This search covers 17 crystals that contain boron. The aim is a volume per atom of 7.3 Å³, with a tolerance of 0.6 Å³, and the volume per atom is computed with PET-OMat-S in UPET 0.3.1 for one candidate at a time.

Below is the mean atomic mass of each candidate, which is available before any of the new calculations.

```
candidate           mean atomic mass (u)
Hf6AlBSb (P-6)                    136.72
Pt4BC (I4/mmm)                    133.86
Y2In3BP6 (Cm)                      59.91
ScIn4BAs5N (P3m1)                  75.31
AlBAs2 (P3m1)                      46.91
YSc2BN4 (Pmmm)                     30.71
B2BiAs (P-4m2)                     76.38
Ga6Si2B (P-62m)                    53.92
CaLiMg3B3N6 (R-3m)                 16.89
ScB2N3 (P3m1)                      18.10
ZrTi2NbB8 (Cmmm)                   30.53
B2PN (Cm)                          16.65
LiSiBO4 (I-4)                      15.69
B3PN2 (I-4m2)                      15.24
B3AsN2 (P3m1)                      22.56
WB4 (Immm)                         45.42
B6AsP2N3 (P31m)                    20.31
```

For crystals that contain boron, previous results suggest that the mean atomic mass and the volume per atom tend to rise together: a higher mean atomic mass mostly means a larger volume per atom. The search makes use of this.

The first candidate is CaLiMg3B3N6, and its volume per atom comes out as 10.9 Å³. That is too high, so the next candidate should have a lower mean atomic mass. We chose B3PN2, whose mean atomic mass is 15.24 u, and it gives 7.7 Å³. That matches the target of 7.3 Å³ within the tolerance, and the search ends after two runs.